# Searching crystals that contain antimony for a given minimum direct gap

Among 12 crystals that contain antimony, I look for one with a minimum direct gap of 1.184 eV, allowing 0.090 eV either way. Each candidate is calculated separately with PBEsol in VASP. Before these calculations, I relaxed the crystal structures with PBE. The mean atomic mass of each candidate is already known and is listed below.

```
candidate     structure  mean atomic mass (u)
Al12SbAs9P2          Pm                 49.24
NaSbO3              R-3                 38.55
Sr2TaSbO6          I4/m                 57.39
Al2SbAs            P3m1                 62.66
Al3Ga3Sb2As4         Cm                 69.44
Li2TaSbO6           R-3                 41.26
Na3SbSe4          I-43m                 63.33
Al2SbAs             R3m                 62.66
Ca2TaSbO6          I4/m                 47.89
TaSbO5             I4mm                 54.67
ScAlSb2             R3m                 78.86
Al3SbAs2          I-4m2                 58.76
```

Earlier results for crystals that contain antimony show that those with a higher mean atomic mass mostly have a smaller minimum direct gap. I use this to guide my choice.

My first calculation is for Al2SbAs (P3m1), and it gives 0.219 eV. To bring the value up, I go to a crystal with a lower mean atomic mass: Al12SbAs9P2 (49.24 u). It gives 1.181 eV. This candidate is the one I wanted, found after two runs.